The question addressed here is which of 10 films that contain titanium has an ionisation energy of 5.74 eV, within 0.10 eV. The ionisation energy is calculated for one candidate at a time with PBE in Quantum ESPRESSO 7.5.

The band gaps of the candidates are known from previous calculations and are given below.

| candidate | crystal structure | film | band gap (eV) |
|---|---|---|---|
| TiSiC2(10-10) | P6_3mc | 8.3 Å | 0.382 |
| TiSiO4(100) | Pmn2_1 | 5.7 Å | 2.888 |
| TiZnO3(0001) | R-3 | 18.8 Å | 3.160 |
| TiSnO4(100) | I-4m2 | 5.8 Å | 2.160 |
| La2MgTiO6(010) | P2_1/c | 11.3 Å | 2.948 |
| CaTi2O5(010) | Pmmn | 17.6 Å | 2.809 |
| TiWO5(100) | Pmn2_1 | 7.6 Å | 2.228 |
| ZrTiO4(100) | C2/m | 10.3 Å | 1.980 |
| MgTiCu2O4(010) | C2/m | 4.6 Å | 0.236 |
| K2TiF6(10-10) | P-3m1 | 20.2 Å | 4.743 |

For films that contain titanium, the band gap and the ionisation energy have been found to rise together in most cases, which informs the selection of the next candidate. The initial candidate, K2TiF6(10-10), gives a value of 7.42 eV. Because this value is above the target, the next calculation concerns La2MgTiO6(010), whose band gap is smaller, at 2.948 eV. It returns 5.68 eV. With this value the search is complete, as this crystal meets the requirement.